Among 13 crystals of three elements, one with a maximum zone-centre phonon frequency without LO shift of 244.4 cm⁻¹, within 30.0 cm⁻¹, is sought. Calculations use PET-MAD-S 1.6 in UPET, for one candidate at a time.

The table below gives the known mean atomic mass of each candidate.

```
candidate          mean atomic mass (u)
AgGaS2 (I-42d)                       60
AlGa2As3 (P3m1)                      65
LiBeAs (P6_3/mmc)                    30
GaAl3As4 (Amm2)                      56
Ti3Al2W (P4/mmm)                     64
Pb5Se4S (Immm)                      138
ZrHfAl4 (F-43m)                      63
Cu2AgPt (Pmm2)                      108
HfWO5 (Pmm2)                         63
Cu2RuMo (P4/mmm)                     81
W3MoO12 (P4)                         52
TiMo3N2 (Imm2)                       61
TlCdI3 (Cmcm)                       139
```

The choice follows a trend seen in earlier results for crystals of three elements. Those with a higher mean atomic mass mostly have a lower maximum zone-centre phonon frequency without LO shift.

For TlCdI3, the first candidate, the maximum zone-centre phonon frequency without LO shift is 114.0 cm⁻¹.

This is too low. So a crystal with a lower mean atomic mass is next: Pb5Se4S, with a mean atomic mass of 138 u. It gives 183.2 cm⁻¹.

Since the result is too low, Cu2AgPt comes next. Its mean atomic mass of 108 u is lower. The calculation gives 202.7 cm⁻¹.

The last two results define a straight line. It meets the target at a mean atomic mass of about 44 u. W3MoO12, at 52 u, is nearest among those left. It yields 1026.3 cm⁻¹.

The value exceeds the target. A higher mean atomic mass is called for. Cu2RuMo has 81 u and gives 231.2 cm⁻¹.

This is the crystal that was sought.